At which share of Al replaced by B does AlN (wurtzite) attain a mean nearest-neighbour distance of 1.6622 Å within 0.0200 Å? I address this question with PBEsol in Quantum ESPRESSO 7.5. The settings available to me were 0, 25, 50, 75 and 100 %, and I have no results in between.

The initial run at 0 % gives a value of 1.8926 Å. My first result, obtained at one limit of the settings, exceeded the target. With only one direction left to explore, I ran 50 % next and obtained 1.6620 Å. This matches the target of 1.6622 Å within the tolerance, so I stopped the search after two runs.